### A crystal with a target band gap among crystals of space group R3m

I looked for a crystal among 10 crystals of space group R3m with a band gap of 1.1 eV within 0.1 eV, calculating one candidate at a time with PBEsol in GPAW. These values rest on structures relaxed with r2SCAN.

The table gives the known mean atomic mass of each candidate.

```
candidate	mean atomic mass (u)
Ga2In2Sb3As	101.2
MgZnTe2	86.2
HgCdTe2	142.1
TaWSiC	101.2
ZnBeS2	34.6
BaPH	56.4
ZrTiPb2O6	64.9
ZnGaAsS	60.5
InAlSb2	96.3
TiWSiC	68.0
```

The choice of candidates rests on earlier results for crystals of space group R3m: those with a higher mean atomic mass mostly have a smaller band gap.

I started with ZrTiPb2O6. Its band gap comes out as 2.6 eV. That is too high, so the next candidate has a higher mean atomic mass: Ga2In2Sb3As, at 101.2 u. It gives 0.0 eV. The last two results give a linear estimate of about 85.8 u for the mean atomic mass. Among the remaining candidates, MgZnTe2 is nearest at 86.2 u. It gives 1.3 eV. A straight line through the last two results puts the target at a mean atomic mass of about 88.5 u. Of those left, InAlSb2 comes nearest (96.3 u), and it gives 0.3 eV. The search is finished without a match. Going by the results so far and the rule that guided the search, the mean atomic mass of the wanted crystal should lie between 86.2 u and 96.3 u, and none of the untried candidates lies in that range. The closest result was that of MgZnTe2, at 1.3 eV. This took four runs in total.